The question is which of 11 crystals of three elements reaches a Debye temperature of 283 K within 20 K. Each candidate gets its own PET-OMat-S+D3(BJ) calculation in UPET.

The mean nearest-neighbour distance of each candidate is known from earlier calculations:

| candidate | mean nearest-neighbour distance (Å) |
|---|---|
| Sb4Te3S3 (C2/m) | 2.7744 |
| V2Cd2O7 (Fd-3m) | 1.9610 |
| Cd3PbSe4 (Cm) | 2.6759 |
| Sc2AlN3 (I4/mmm) | 2.0859 |
| Zn4Te3S (Cm) | 2.4890 |
| Zr3Si3N8 (Imm2) | 1.8127 |
| Rb2ICl (P4/mmm) | 3.5578 |
| Al4GaAs5 (Imm2) | 2.4548 |
| MgZnO2 (P3m1) | 1.9812 |
| Ga3InS6 (P1) | 2.2838 |
| CuInS2 (P-4m2) | 2.3422 |

I rely on a trend seen in earlier results for crystals of three elements: those with a larger mean nearest-neighbour distance mostly have a lower Debye temperature.

1. For Zn4Te3S, the first candidate, I get 232 K.
2. That is too low, so I take a crystal with a smaller mean nearest-neighbour distance: CuInS2, with 2.3422 Å. It gives 272 K.

This is the crystal I was looking for.